We search for the pressure that brings the volume per atom of LiCuCl2 (R-3m) to 16.66 Å³ within 0.10 Å³, using r2SCAN in the unnamed plane-wave code. We can run calculations only at 0, 3, 6, 9 and 12 GPa.

At 12 GPa, the first run yields 14.01 Å³. The current result is too low, and pressure lowers the volume per atom. The search therefore tries 9 GPa next and obtains 14.48 Å³. Progress is in the right direction but insufficient, so we push on to 6 GPa. This gives 15.03 Å³. From the last two runs, a linear estimate gives about -2.9 GPa. The closest setting is 0 GPa, and it gives 16.63 Å³. That meets the target of 16.66 Å³ within the tolerance, and the search stops.